# Dependence of the lattice parameter a of MgTiO3 (R-3) on pressure

The target is a lattice parameter a of 5.0709 Å for MgTiO3 (R-3), to within 0.0030 Å. The setting varied is pressure, and each run uses rigid-ion Morse in LAMMPS 22 Jul 2025. The data cover the settings 0, 3, 6 and 9 GPa and no others.

A first calculation at 0 GPa returns 5.0959 Å.
It is known that pressure usually shortens the lattice parameters. With the current value too high, the next run uses 3 GPa and yields 5.0707 Å.
That result meets the target of 5.0709 Å within the tolerance, so no further runs are needed.
An exact value of 5.0709 Å corresponds, by interpolation, to about 2.98 GPa.